## Identifying a crystal with a target elastic constant C33 among crystals of space group R3

Which of 13 crystals of space group R3 has an elastic constant C33 of 196.7 GPa, within 10.0 GPa? We calculated the elastic constant C33 with PBEsol in VASP 6.6.1, one candidate at a time.

The following table gives the volume per atom of the candidates, taken from earlier calculations.

| candidate | volume per atom (Å³) |
|---|---|
| Li2TaBiO6 | 11.046 |
| MgZnSi2O6 | 8.937 |
| CaZn5O6 | 12.532 |
| Mg2SiGeO6 | 9.298 |
| Co3IrSi4 | 11.312 |
| Sc2SnPbO6 | 12.975 |
| AlGa3S6 | 17.730 |
| NaLiGeTeO6 | 11.836 |
| Ag3SBr | 21.133 |
| Al3BiO6 | 10.002 |
| ScIn3O6 | 12.498 |
| Y3AlO6 | 12.465 |
| Hf2ZnCdO6 | 12.142 |

For crystals of space group R3, earlier results indicate that the elastic constant C33 is mostly lower where the volume per atom is larger. The search made use of this relation.

1. We began with MgZnSi2O6, for which the elastic constant C33 is 327.1 GPa.
2. As the result exceeds the target, we turned to a crystal with a larger volume per atom, namely Sc2SnPbO6 (12.975 Å³), which yields 196.6 GPa.

The result lies within the tolerance, and this crystal is therefore the one sought.